At which biaxial strain in the (001) plane does the density of NiAs2 (Pnnm) come to 7.019 g/cm³, within 0.010 g/cm³? We determine this with r2SCAN in GPAW. The available settings are 0, +0.75, +1.5 and +2.25 %, and no others.

At +1.5 %, the first run yields 6.990 g/cm³. The value so far is too low. Since stretching a crystal usually lowers its density, the next run moves to 0 %, which gives 7.095 g/cm³. The last two runs, joined by a straight line, point to about +1.09 %. At +0.75 %, the nearest available setting, the result is 7.043 g/cm³. The target of 7.019 g/cm³ lies between the results for +0.75 % and +1.5 %, two neighbouring settings, but neither result falls within the tolerance. The closer of the two is +0.75 %, with 7.043 g/cm³. A straight line between both results reaches the target at about +1.09 %.

The following table gathers all runs from this section in the order of their execution.

| strain (%) | density (g/cm³) |
|---|---|
| 1.5 | 6.990 |
| 0 | 7.095 |
| 0.75 | 7.043 |